Goal: among 12 crystals that contain boron, find one with a volume per atom of 56.9 Å³, within 0.3 Å³. Volume per atom is calculated one candidate at a time with PBE in the unnamed plane-wave code. The table lists the known mean atomic mass of each candidate.

| candidate | mean atomic mass (u) |
|---|---|
| B2Se (P6_3/mmc) | 33.5 |
| CuSi3B (P4/mmm) | 31.7 |
| Ti4B (P6/mmm) | 40.5 |
| Cs2B (P6_3/mmc) | 92.2 |
| BN (Cmmm) | 12.4 |
| Al3B2N (P4/mmm) | 19.4 |
| Y2ZnB4 (P4/mmm) | 40.9 |
| ScBF6 (Pm-3m) | 21.2 |
| Al3BN2 (Cmc2_1) | 20.0 |
| Si2SnB3 (P3m1) | 34.6 |
| PbB2 (I4/mmm) | 76.3 |
| PdIr3B (P4/mmm) | 138.8 |

The choice follows a trend seen before in crystals that contain boron. A higher mean atomic mass there mostly means a larger volume per atom.

Run 1, Y2ZnB4: 13.6 Å³. The result is below target, so Cs2B, with a higher mean atomic mass of 92.2 u, is next. It gives 56.8 Å³. This crystal is the one the search was looking for.